Target volume per atom of Ba2ZrSnO6 (Fm-3m) reached through the pressure

Calculations with PET-MAD-S 1.6 in UPET 0.3.1 are used to find the pressure at which Ba2ZrSnO6 (Fm-3m) has a volume per atom of 14.33 Å³, to within 0.02 Å³. Calculations are available for 0, 1.5, 3 and 4.5 GPa only.

The search is started at 0 GPa, which gives 14.47 Å³.

So far the value is too high. 1.5 GPa is tried next, since pressure lowers the volume per atom. It gives 14.34 Å³.

The target of 14.33 Å³ is met at 1.5 GPa, with 14.34 Å³, after two runs.